## Tuning the net spin moment per atom of Fe (bcc) through the thickness of a film with (001) faces

At which thickness of a film with (001) faces does the net spin moment per atom of Fe (bcc) reach 2.798 μB, within 0.020 μB? Calculations with PBE in VASP should answer this. Only a fixed set of settings can be run here: 4.2, 9.9, 15.6 and 21.2 Å.

The search begins at 15.6 Å, with a result of 2.383 μB. The value is below the target. To see which way the setting acts, we try 21.2 Å and get 2.351 μB.

That step went the wrong way, so the next run is on the other side, at 9.9 Å. It gives 2.530 μB. That was the right way, though not far enough. A run further on, at 4.2 Å, gives 2.799 μB. This meets the target, and we stop.

Below is a summary of the runs, in the sequence they were carried out.

```
thickness (Å)	net moment per atom (μB)
15.6	2.383
21.2	2.351
9.9	2.530
4.2	2.799
```